### In search of the right thickness of a film with (100) faces: the density of states near the Fermi level of VO2 (P4_2/mnm)

At which thickness of a film with (100) faces does the density of states near the Fermi level of VO2 (P4_2/mnm) reach 0.932 states/eV per atom, within 0.010 states/eV per atom? Calculations with PBE in VASP are used to answer this question. Before these calculations, the structures were relaxed with a different method, LDA. Within this study, a crystal can be computed at 4.5, 6.8, 9.1 and 11.3 Å only.

The first run, at 11.3 Å, gives 0.639 states/eV per atom. The search began at the very edge of the available settings, and that first result fell short. The next step was therefore 9.1 Å, and it produced 0.650 states/eV per atom. Direction correct, distance too short: the next run goes on to 6.8 Å and gives 0.838 states/eV per atom. That moved in the right direction, though not sufficiently. Continuing to 4.5 Å yields 0.935 states/eV per atom. The result falls within the tolerance, which concludes the search.